Target for this search: a maximum zone-centre phonon frequency without LO shift of 221 cm⁻¹ for CdS (zinc blende), within 1 cm⁻¹, set by choosing the biaxial strain in the (001) plane. The runs are done with PBE in VASP. The available settings are -1.5, -1, -0.5 and 0 %, and runs at settings in between are not possible.

Starting at −1.5 %, the calculation gives 226 cm⁻¹. Starting from an end setting gave a result that is too high. The search therefore proceeds in the one direction left open, to −0.5 %, where the result is 221 cm⁻¹. The target is reached at −0.5 %, with 221 cm⁻¹. In total, two runs were needed.